The goal is a crystal with a minimum direct gap of 4.3 eV, within 0.2 eV, from a pool of 15 crystals that contain germanium. Calculations with PBEsol, run in the unnamed code, check the candidates one by one.

The following table lists the mean nearest-neighbour distance of the candidates, known from earlier calculations.

| candidate | mean nearest-neighbour distance (Å) |
|---|---|
| Sr2SiGeN4 (I-4) | 1.9812 |
| Si4GeC5 (I-4m2) | 1.8970 |
| SiGe2SnO8 (Cmm2) | 1.8512 |
| Cs2GePbBr6 (Fm-3m) | 3.0071 |
| Sc2Ge2O7 (C2/m) | 1.8103 |
| HfSi2Ge3N8 (Pm) | 1.7929 |
| SiGeO4 (P6_3mc) | 1.6274 |
| Ga2GeTe (I-42d) | 2.5093 |
| Hf4SiGeSn2O16 (P-4m2) | 1.8626 |
| Lu2GeTe (I-42d) | 2.7562 |
| Ca3GeSe4 (Pmmm) | 2.8808 |
| GeO2 (Pa-3) | 1.9249 |
| Zr4GeO10 (Immm) | 2.1390 |
| CdGeN2 (Pna2_1) | 1.9525 |
| Hf3GeO8 (Cmmm) | 1.9832 |

Within crystals that contain germanium, earlier results link a larger mean nearest-neighbour distance to a smaller minimum direct gap in most cases. That link steers the choice. First up is SiGe2SnO8, which gives 1.7 eV. The value falls short, which calls for a smaller mean nearest-neighbour distance. Next comes SiGeO4, with 1.6274 Å, and it yields 4.2 eV. This crystal meets the target, and the search stops here.